Problem: at which strain along [11-20] under uniaxial stress does the volume per atom of AlGa2SbAs2 (P3m1) reach 25.45 Å³, within 0.02 Å³? Calculations with PBE in the unnamed code answer this. At settings other than -3, -2, -1 and 0 %, no runs are possible.

To begin, −2 % is tried, giving 25.60 Å³. Next step: −3 %, chosen because the value is too high and stretching a crystal usually gives it more volume. This run gives 25.45 Å³. The search therefore ends here, after two runs, with a result close enough to 25.45 Å³.